# Which of the crystals that contain aluminium has the required shear modulus

The task is to find which of 15 crystals that contain aluminium has a shear modulus of 92.35 GPa, within 3.00 GPa. The shear modulus is computed with SevenNet-l3i5 in SevenNet 0.13.0, one candidate at a time. From earlier calculations, the formation energy of each candidate is already known:

```
candidate,formation energy (eV/atom)
Al4In4Sb3AsP4 (Cm),-0.27
Sc2AlN3 (P-3m1),-1.65
MgAl2Se4 (spinel),-0.95
Al3In2As3P2 (R3m),-0.40
Al5GaSb3As3 (Pm),-0.29
AlInO3 (cubic perovskite),-1.85
Al4CdSnO8 (F-43m),-2.34
Al2Ga3AsP4 (R3m),-0.49
Al3As2P (Cmc2_1),-0.55
Sc3Al2InN6 (Cm),-1.24
AlGaO3 (cubic perovskite),-1.55
Al5In2Sb7 (I-4m2),-0.15
Al2Ga2InSbAs4 (Cm),-0.32
Al4GeO8 (C2/m),-2.70
Al4InSb5 (Cm),-0.16
```

We rely on a trend seen earlier for crystals that contain aluminium: where the formation energy is higher, the shear modulus is mostly lower. This helps decide which candidate comes next.

First up is Sc2AlN3, with a calculated shear modulus of 104.34 GPa. Too high. We move to a crystal with a higher formation energy, namely Sc3Al2InN6 (-1.24 eV/atom), which gives 89.83 GPa. This is close enough to the target, and the search among the candidates ends here after two runs.